ZnSnO2 (P4mm): adjusting pressure to reach a given density

At what pressure does the density of ZnSnO2 (P4mm) reach 6.38 g/cm³, within 0.03 g/cm³? We answer this with r2SCAN+D3(BJ) calculations in the unnamed plane-wave code. We can carry out calculations at 0, 1, 2 and 4 GPa, and at no other settings.

We started at 2 GPa, which gives 6.13 g/cm³. Pressure raises the density, as is well established. With the value too low, the search moves to 4 GPa and obtains 6.39 g/cm³. Close enough to 6.38 g/cm³, so the search is complete. For exactly 6.38 g/cm³, interpolation between the runs suggests about 3.92 GPa.